# Searching point defects in crystals that contain nitrogen for a target change in volume per atom

Which of 11 point defects in crystals that contain nitrogen has a change in volume per atom of 0.954 %, within 0.100 %? Change in volume per atom is calculated one candidate at a time with PET-OMAD-S in UPET 0.3.1. The distance to the site's neighbours of each candidate is known from earlier calculations.

<table>
<tr><th>candidate</th><th>crystal structure</th><th>defect</th><th>mean distance to neighbours (Å)</th></tr>
<tr><td>Zr4C3N</td><td>R-3m</td><td>B-doped, cell of 32 atoms</td><td>2.3565</td></tr>
<tr><td>B4PN3</td><td>Pmm2</td><td>Si-doped, cell of 32 atoms</td><td>1.9154</td></tr>
<tr><td>Zr5HfN6</td><td>C2/m</td><td>16.7% F</td><td>2.4265</td></tr>
<tr><td>HfTiN2</td><td>P4/mmm</td><td>Sc-doped, cell of 32 atoms</td><td>2.2141</td></tr>
<tr><td>TaMoN2</td><td>P-3m1</td><td>O-doped, cell of 36 atoms</td><td>2.2336</td></tr>
<tr><td>TaWN2</td><td>P-6m2</td><td>O-doped, cell of 36 atoms</td><td>2.2521</td></tr>
<tr><td>AlGaPN</td><td>Pmm2</td><td>Sn-doped, cell of 32 atoms</td><td>2.2936</td></tr>
<tr><td>ZrHf2TiN4</td><td>P2/m</td><td>Nb-doped, cell of 32 atoms</td><td>2.2568</td></tr>
<tr><td>GaIn3N4</td><td>P-42m</td><td>16.7% Pb, +0.75% biaxial strain in the (001) plane</td><td>2.2189</td></tr>
<tr><td>Ta3Nb5N8</td><td>Pm</td><td>20% Pb</td><td>2.4168</td></tr>
<tr><td>Ti4MoN5</td><td>C2/m</td><td>C-doped, cell of 30 atoms</td><td>2.0506</td></tr>
</table>

Earlier results for point defects in crystals that contain nitrogen show that those with a larger distance to the site's neighbours mostly have a larger change in volume per atom. This guides the choice.

1. Start with O-doped TaWN2. Its change in volume per atom is 0.418 %.
2. That is too low, so the next candidate has a larger distance to the site's neighbours: Sn-doped AlGaPN, with 2.2936 Å. It gives 1.833 %.
3. The last two results, joined by a straight line, reach the target at a distance to the site's neighbours of approximately 2.2678 Å. The next candidate is therefore Nb-doped ZrHf2TiN4 (2.2568 Å), giving 0.606 %.

For the wanted crystal, the search rule and the results so far give a distance to the site's neighbours between 2.2568 Å and 2.2936 Å. All untried candidates lie outside this range, so the search ends without a match. Nb-doped ZrHf2TiN4 came closest, at 0.606 %.